### Which of the crystals that contain selenium meets the density requirement

Among 11 crystals that contain selenium, the task is to find one with a density of 5.2 g/cm³, within 0.1 g/cm³. The density is calculated with MACE-MPA-0 in MACE 0.3.16, one candidate at a time.

The following table gives the mean atomic mass of every candidate. These values are known beforehand.

| candidate | structure | mean atomic mass (u) |
|---|---|---|
| CaCu2GeSe4 | I-4 | 69.5 |
| GaGe2Sb3Se8 | C222 | 86.6 |
| Na3Li5Se4 | P-43m | 35.0 |
| SiGeSn2Se8 | Imm2 | 80.8 |
| YInGeSe4 | I-4m2 | 84.6 |
| Mg2SeSO2 | R3m | 31.9 |
| MgZn5Se6 | Cm | 68.8 |
| LiNbSe3 | R3c | 67.4 |
| Ba3SrTaNbSe9 | P3m1 | 98.9 |
| Mg3PbTe2Se2 | Cm | 86.7 |
| FeCu2SnSe4 | Fmm2 | 77.2 |

In earlier results for crystals that contain selenium, the mean atomic mass and the density mostly rise together, so that a higher mean atomic mass tends to mean a higher density. The candidates are picked with this in mind. A first calculation for Na3Li5Se4 gives a density of 2.7 g/cm³. That is too low. A candidate with a higher mean atomic mass is needed, so Ba3SrTaNbSe9 (98.9 u) comes next and gives 5.2 g/cm³. This is the crystal the search was looking for.